The goal is the biaxial strain in the (001) plane at which AgP2 (P2_1/c) has a band gap of 0.44 eV, to within 0.02 eV. Each run uses PBEsol in VASP. Runs are possible only at -2, 0, +1 and +2 %.

A first calculation at -2 % gives 0.75 eV. The result is too high, and the first run sat at the edge of the range. So only one direction is left. Running 0 % gives 0.57 eV. By a linear estimate, the target lies at about +1.4 %. The closest available setting is +1 %, and it gives 0.45 eV. The target is 0.44 eV, and this result lies within the tolerance. We stop here.